## Finding the strain along [110] under uniaxial stress that gives LiLaBi2 (P4/nmm) a chosen uniaxial stress

For LiLaBi2 (P4/nmm), which strain along [110] under uniaxial stress gives a uniaxial stress of 1.240 GPa, within 0.100 GPa? We answer this with calculations in VASP, using r2SCAN. A run may be requested at -1.5, -0.75, +0.75 and +1.5 %, but not at any other setting.

At −0.75 %, the starting point, the result is −0.759 GPa. The current value is too low. It is known that more stretching needs more tensile stress, so the appropriate next step is +1.5 %, for which the value is 1.191 GPa. This is within the tolerance of the target, and the search is complete.